To find which of 11 crystals that contain silver has a minimum direct gap of 4.454 eV within 0.100 eV, I calculated the minimum direct gap for one candidate at a time with DSH in VASP 6.6.1. Before these calculations, the structures had been relaxed with a different method, r2SCAN.

Here are the candidates with their mean atomic mass, which is known beforehand.

```
candidate   structure  mean atomic mass (u)
AgGeBO4           I-4                    36
AgCSN             R3m                    41
AlAgSe2      P6_3/mmc                    73
AlAgO2       P6_3/mmc                    42
AgHgSI           Pmma                   117
AlAgO2           R-3m                    42
Ca2AlAgTe4      I-42m                    91
AgSnBO4           I-4                    43
AlAgS2           R-3m                    50
AlAgSe2          R-3m                    73
Zn2AlAgTe4      I-42m                    97
```

A rule of thumb from earlier work on crystals that contain silver: where the mean atomic mass is higher, the minimum direct gap is mostly smaller. This guides the choice here.

Starting with Zn2AlAgTe4, the result is 2.299 eV. Too low. A lower mean atomic mass should help, so AlAgS2 is next, with a mean atomic mass of 50 u, and it gives 3.319 eV. We are below the target, so I chose AgCSN, which has a lower mean atomic mass (41 u). The calculation gives 5.294 eV. A straight line through the last two results puts the target at a mean atomic mass of about 45 u. Of the remaining candidates, AgSnBO4 comes nearest (43 u), and it gives 4.450 eV. So this crystal is the one, found after four runs.